Among 13 crystals of four elements, we want one whose bulk modulus comes to 81 GPa, within 7 GPa. The calculations use PBEsol in VASP, one candidate at a time. Here is the formation energy for each candidate, as found in earlier calculations:

| candidate | structure | formation energy (eV/atom) |
|---|---|---|
| Cd2SiGeP4 | I-4 | -0.15 |
| Mg2SiGeP4 | I-4 | -0.36 |
| Ta2VCN2 | P3m1 | -0.97 |
| AlInCu2O4 | C2/m | -1.62 |
| Zn2AlCuS4 | I-42m | -0.83 |
| SrMo2PbO8 | I-4 | -2.26 |
| AlIn2Sb2P | I-4m2 | -0.10 |
| Zr2GeSnO8 | Cmm2 | -2.57 |
| NbInPb2O6 | Amm2 | -1.87 |
| TiNbNO3 | P2_1 | -2.50 |
| In6Sb2As3P | P31m | -0.13 |
| RbK2TaO8 | I-4 | -1.52 |
| CdHg2SeS2 | Cmc2_1 | -0.31 |

For crystals of four elements, a higher formation energy mostly goes with a lower bulk modulus, as earlier results show. That helps us decide which candidate to try. Our first candidate, Zr2GeSnO8, gives 207 GPa. Since the result is too high, the next candidate should have a higher formation energy. We take Ta2VCN2 (-0.97 eV/atom) and get 332 GPa. This time the rule of thumb did not work: the result for Ta2VCN2 moved away from the target. Other things besides the formation energy matter, and the search goes on. Since the result is too high, the next candidate should have a higher formation energy. We take AlIn2Sb2P (-0.10 eV/atom) and get 53 GPa. A straight line through the last two results puts the target at a formation energy of about -0.19 eV/atom. Of the crystals left, Cd2SiGeP4 comes nearest, with -0.15 eV/atom, and it gives 78 GPa. That is the crystal we wanted. The search ends here.